## Which of the crystals that contain lutetium reaches the wanted band gap

Among 8 crystals that contain lutetium, the one with a band gap of 4.8 eV, within 0.1 eV, was sought by calculating one candidate after another with AM05 in VASP. The crystal structures used here had been relaxed beforehand with PBEsol.

For every candidate, the table below gives the mean atomic mass, which was known beforehand.

| candidate | structure | mean atomic mass (u) |
|---|---|---|
| LuInTe2 | I4/mcm | 136 |
| LuTlTe2 | I4/mcm | 159 |
| Cs3LaLu2S6 | C2/m | 90 |
| LuVCd | I4mm | 113 |
| Cs3La2LuS6 | C2/m | 87 |
| Lu4AlGaIn4N10 | Pm | 70 |
| CsLuS2 | R-3m | 93 |
| LuScSi2O7 | C2 | 35 |

Earlier results for crystals that contain lutetium show that those with a higher mean atomic mass mostly have a smaller band gap, and this guided the choice of candidates. Starting with Cs3La2LuS6, the calculation yields 2.3 eV. The value is too low, which points to a crystal with a lower mean atomic mass, and LuScSi2O7, whose mean atomic mass is 35 u, yields 4.8 eV. That matches 4.8 eV within the tolerance, so this crystal is the one being looked for.